We sought the strain along [1-100] under uniaxial stress at which the volume per atom of Co3RuSi8 (R-3m) reaches 13.38 Å³, within 0.01 Å³, using PET-OMat-S calculations in UPET. Only the settings -1.2, 0, +1.2 and +2.4 % are accessible in the present set of runs.

A first calculation at 0 % results in 13.42 Å³.

At this stage the result was too high. It is known that stretching a crystal usually gives it more volume, so -1.2 % was chosen next, giving 13.38 Å³. The result agrees with the target of 13.38 Å³ within the tolerance, so the search stopped here.